### Which of the crystals that contain tellurium has the wanted bulk modulus?

Which of these 15 crystals that contain tellurium has a bulk modulus of 44.05 GPa, within 1.00 GPa? To answer that, the candidates were calculated one at a time with Stillinger-Weber in LAMMPS 22 Jul 2025. Here is the volume per atom of each candidate, taken from earlier calculations:

| candidate | structure | volume per atom (Å³) |
|---|---|---|
| Zn5CdTeS5 | P3m1 | 22.03 |
| Zn4Cd4TeSeS6 | Fmm2 | 23.60 |
| Hg4TeSe3 | Cm | 29.47 |
| Cd12TeSeS10 | P1 | 25.76 |
| Zn2CdTe3 | P3m1 | 30.13 |
| Zn3Hg2TeSe2S2 | Pm | 24.58 |
| Zn2Hg2Te2SeS | Pmm2 | 27.18 |
| Zn4TeSe3 | Cm | 24.30 |
| Zn3TeSe2 | Imm2 | 24.74 |
| Zn3Cd2HgTe3Se3 | P31m | 27.79 |
| Cd4TeSe2S | P3m1 | 28.38 |
| Cd2Hg6Te6SeS | R3m | 31.82 |
| Cd2Hg2Te3Se | Cm | 32.29 |
| Zn2CdHg2Te5 | Imm2 | 31.51 |
| Cd6TeSe5 | Cm | 28.66 |

Among crystals that contain tellurium, a larger volume per atom has mostly gone with a lower bulk modulus in earlier results. I used that to guide the choice. The search begins with Zn5CdTeS5. Its bulk modulus is 98.48 GPa. Too high, so the next choice is a crystal whose volume per atom is larger. That is Cd2Hg2Te3Se, at 32.29 Å³, and it comes out at 44.67 GPa. This is close enough to the target of 44.05 GPa, so the search ends here, after two runs.